To find a crystal with a band gap of 1.61 eV within 0.03 eV among 11 crystals that contain sulfur, candidates are calculated one after another with HSE06@PBE in GPAW 26.7.0. Structural relaxation preceded these calculations and used rev-vdW-DF2.

The search can draw on the mean atomic mass, which is known for every candidate:

```
candidate          mean atomic mass (u)
Pb8Se7S (Amm2)                   140.15
CdPb5S6 (Cmm2)                   111.73
Cd3SO6 (P2_1/m)                   46.53
WMo3Se4S4 (Pm)                    76.32
WMo3Te2S6 (Pm)                    76.60
Mo2SeS3 (Cm)                      61.18
W2SeS3 (Pm)                       90.47
SnPbSeS (Pm)                     109.24
Ga4In4Se7S (Pm)                   82.69
Ge7SnTeSe5S2 (Pm)                 75.86
W2SeS3 (P3m1)                     90.47
```

Among crystals that contain sulfur, a higher mean atomic mass mostly goes with a smaller band gap, according to earlier results. The search uses this trend to pick the next candidate.

First, SnPbSeS is calculated, giving a band gap of 1.23 eV. Since the result falls short of the target, the next choice is WMo3Se4S4, whose mean atomic mass of 76.32 u is lower. It yields 1.31 eV. The value is too low, which points to a lower mean atomic mass. The next candidate, Cd3SO6 at 46.53 u, gives 1.62 eV. This crystal is the one sought, which ends the search after three runs.